**Searching crystals that contain silver for a target band gap**

Among 9 crystals that contain silver, we want one whose band gap is 1.7 eV, within 0.1 eV. The band gap is calculated for each candidate in turn, with PBE+D3 in CP2K 2026.2. We already have the formation energy of every candidate from earlier calculations. The table sums it up.

| candidate | formation energy (eV/atom) |
|---|---|
| GaAgTe2 (I-42d) | -0.269 |
| GaAgH4O4 (P2/m) | -0.994 |
| InAgCl4 (C2/m) | -1.014 |
| Li2Ag2Sn2Sb3As (Fmm2) | -0.124 |
| CuAg2TeS3I (Cm) | -0.192 |
| AlAgTe2 (Amm2) | -0.131 |
| KNaAgI3 (Pmm2) | -1.187 |
| Ag2HgSiTe4 (I-42m) | -0.064 |
| AgBiO3 (R-3) | -0.579 |

Within crystals that contain silver, the band gap is mostly smaller when the formation energy is higher, based on earlier results. We lean on that here.

For the first candidate, CuAg2TeS3I, the band gap is 0.8 eV.

Since the value is too low, we try AgBiO3, which has a lower formation energy of -0.579 eV/atom. Result: 0.0 eV.

AgBiO3 moved us further from the target, contrary to the rule of thumb. So formation energy alone does not decide it, and we continue. We fell short, so the next pick has a lower formation energy. That is KNaAgI3, with -1.187 eV/atom, giving 2.2 eV.

From the last two runs, a linear estimate suggests a formation energy near -1.049 eV/atom. InAgCl4 is closest among the rest at -1.014 eV/atom, and it comes out at 1.7 eV.

So this is the one, and the search ends here.